**Screening crystals that contain aluminium for a target transverse speed of sound**

This search covers 11 crystals that contain aluminium. The target is a transverse speed of sound of 2.678 km/s, with a tolerance of 0.080 km/s, and I calculate the candidates singly with SevenNet-0 in SevenNet.

For every candidate I already have the mean atomic mass, given in this table.

| candidate | mean atomic mass (u) |
|---|---|
| TiAl2Ir (I-4m2) | 74 |
| ScAlGaInS6 (R3) | 45 |
| GaAlAs2 (I-42d) | 62 |
| AlIn3Au2Sb6 (C222) | 125 |
| AlCoAg (P3m1) | 65 |
| AlInCu2O4 (P-3m1) | 42 |
| ScAlO3 (R3) | 24 |
| ScAlGa4In2O12 (P1) | 39 |
| AlInB2N4 (P3m1) | 27 |
| Al2NiPt (I4/mmm) | 77 |
| AlGaCdS4 (P2) | 48 |

Among crystals that contain aluminium, earlier results show that a higher mean atomic mass mostly goes with a lower transverse speed of sound. I let this guide which candidate to try.

1. The first candidate is ScAlGa4In2O12, with a transverse speed of sound of 3.284 km/s.
2. Above target, so the next candidate is AlGaCdS4, with a higher mean atomic mass of 48 u. It gives 2.403 km/s.
3. A straight line through the last two results puts the target at a mean atomic mass of about 45 u. Of the remaining candidates, ScAlGaInS6 comes nearest (45 u), and it gives 2.609 km/s.

This is the crystal I was looking for, so the search ends after three runs.